Fe (bcc): setting net spin moment per atom by biaxial strain in the (111) plane

Goal: find the biaxial strain in the (111) plane at which the net spin moment per atom of Fe (bcc) reaches 2.28 μB, within 0.01 μB. Calculations with LDA in CP2K. Runs are possible only at 0, +1.5, +3 and +4.5 %.

The first calculation, at +4.5 %, returns 2.32 μB. Run one sat at the edge of the available settings and came out too high. With one side left to search, +1.5 % is next. Result: 2.24 μB. The last two runs put the target at about +3.0 % on a straight line. The closest setting, +3 %, gives 2.27 μB. That meets the target of 2.28 μB within tolerance. Search closed after three runs.